The question: which of 9 crystals of four elements has a band gap of 0.44 eV, within 0.10 eV? The band gap is calculated with HSE06@PBE in GPAW, one candidate at a time. These calculations use structures that were relaxed with PBE+D3(BJ).

The table gives the known mean atomic mass of each candidate:

| candidate | structure | mean atomic mass (u) |
|---|---|---|
| BiAsS2I2 | Pmc2_1 | 100 |
| Bi2Sb2Te3S3 | C2/m | 114 |
| SrBiS2F | P4/nmm | 76 |
| ZnCdSn2O4 | I4mm | 60 |
| RbKBr2O8 | R3m | 34 |
| Na2Tl2Br2O | I4/mmm | 90 |
| MgZnSn2O4 | I4mm | 49 |
| Nb2SbAsO8 | Pm | 43 |
| ZrPbS2F2 | P4mm | 67 |

Earlier results for crystals of four elements show a trend. Those with a higher mean atomic mass mostly have a smaller band gap. We use this to guide the choice.

The search begins with Na2Tl2Br2O, which gives 1.46 eV.

The result is too high. Bi2Sb2Te3S3 has a higher mean atomic mass, namely 114 u. It comes out at 0.47 eV.

That crystal meets the target of 0.44 eV. The search ends after two runs.